# Selecting from crystals of space group P2_1/m by band gap

We seek a crystal among 12 crystals of space group P2_1/m with a band gap of 5.65 eV, within 0.20 eV. The band gap is computed for one candidate at a time. The calculations use HSE06+D3 in VASP. The table gives the volume per atom for each candidate. These values come from earlier calculations.

| candidate | volume per atom (Å³) |
|---|---|
| SnH9C3I | 14.18 |
| ZrSe3 | 24.22 |
| SiH9C3Cl | 11.18 |
| HfS3 | 20.58 |
| SnH9C3Br | 12.80 |
| SnH9C3Cl | 12.10 |
| ZrS3 | 21.10 |
| GeH9C3Cl | 11.44 |
| TiS3 | 18.45 |
| AgCSN | 18.73 |
| PbH9C3Cl | 12.02 |
| HfSe3 | 23.71 |

The choice rests on earlier results for crystals of space group P2_1/m. There, a larger volume per atom mostly comes with a smaller band gap.

The first calculation is for SnH9C3I. It yields 5.11 eV.

The result lies below the target. So we move to a smaller volume per atom. SnH9C3Br, with 12.80 Å³, gives 5.69 eV.

This crystal is the one we were looking for. The search ends.